## Search among crystals that contain aluminium for a given bulk modulus

The aim is to find which of 11 crystals that contain aluminium has a bulk modulus of 95 GPa, within 5 GPa. The bulk modulus is calculated for one candidate at a time with PET-OMat-S in UPET.

The following values of the volume per atom come from earlier calculations on the candidates.

| candidate | structure | volume per atom (Å³) |
|---|---|---|
| AlFeAu2O4 | R-3m | 11.66 |
| Al5GaSb5P | Pm | 28.42 |
| AlIn5P2N4 | Cm | 17.96 |
| Al2Ru | Pnma | 14.13 |
| AlGa5N6 | R3 | 11.56 |
| Ti2AlCu | P4mm | 15.34 |
| AlGa2Sb2As | Imm2 | 27.77 |
| Al2Cu3Ag3 | Pmm2 | 14.85 |
| ScAl2Ga3N6 | P31m | 11.78 |
| Ti4AlCN4 | R3m | 9.59 |
| ScAl2GaN4 | P-42m | 11.91 |

The candidates are crystals that contain aluminium. For such crystals that contain aluminium, earlier results link a larger volume per atom with a lower bulk modulus in most cases. The choice relies on this link.

1. AlFeAu2O4 is calculated first and gives 142 GPa.
2. To bring the value down, AlIn5P2N4 is calculated next, with a larger volume per atom of 17.96 Å³. It yields 94 GPa.

This crystal is the one that was looked for, and the search ends here.